# Tuning the lattice parameter c of SrCaRu2O6 (I-42m) through the pressure

I looked for the pressure at which SrCaRu2O6 (I-42m) has a lattice parameter c of 7.8140 Å, within 0.0040 Å. The runs used PBEsol in VASP. We can only run it at 0, 2.5, 5 and 7.5 GPa.

At 0 GPa, the result was 7.8682 Å. The value so far is too high. We know that pressure usually shortens the lattice parameters. So I tried 5 GPa next. It gives 7.8145 Å. This lies within the tolerance of the target. The search took two runs.